Goal: a volume per atom of 10.683 Å³ ± 0.009 Å³ for TiO2 (Pbca), by varying the biaxial strain in the (001) plane. Calculations: Buckingham, LAMMPS 22 Jul 2025. The search is restricted to the settings -0.5, 0, +0.5 and +1 %.

Start at 0 %, which gives 10.567 Å³.

Value too low. Since stretching a crystal usually gives it more volume, next: +0.5 %, giving 10.623 Å³.

Drawing a straight line through the last two results gives roughly +1.04 %. The closest setting, +1 %, yields 10.681 Å³.

This matches 10.683 Å³ within the tolerance. The search ends after three runs.